## Choosing the strain along [110] under uniaxial stress that gives Ba2ZrO4 (I4/mmm) its target minimum direct gap

Problem: at which strain along [110] under uniaxial stress does the minimum direct gap of Ba2ZrO4 (I4/mmm) reach 3.139 eV, to within 0.009 eV? This is answered by calculations with PBE in VASP 6.6.1. Restrict the search to -3, -1.5, 0, +1.5 and +3 %, since these are the only settings at which runs can be carried out.

We start at 0 % and obtain 3.236 eV. Too high, but the direction cannot be judged from one point. A second run at +3 % gives 3.141 eV. This is within the tolerance of the target, so the search ends here.